Finding the biaxial strain in the (100) plane that gives CaTa2O6 (P4_2/mnm) a chosen mean nearest-neighbour distance

The target is a mean nearest-neighbour distance of 2.0399 Å for CaTa2O6 (P4_2/mnm). A deviation of up to 0.0006 Å is acceptable. We change the biaxial strain in the (100) plane and calculate with PBE in VASP. Keep in mind that only a few settings are available. They are 0, +0.8, +1.6 and +2.4 %.

First we try 0 %. We obtain 2.0351 Å. The current value is too low. Here the physics helps, since stretching a crystal usually moves its atoms apart. The next setting is therefore +0.8 %. It gives 2.0401 Å. We have hit the target within the tolerance. The search is over. The runs also allow an interpolation. It puts the setting for exactly 2.0399 Å at about +0.768 %.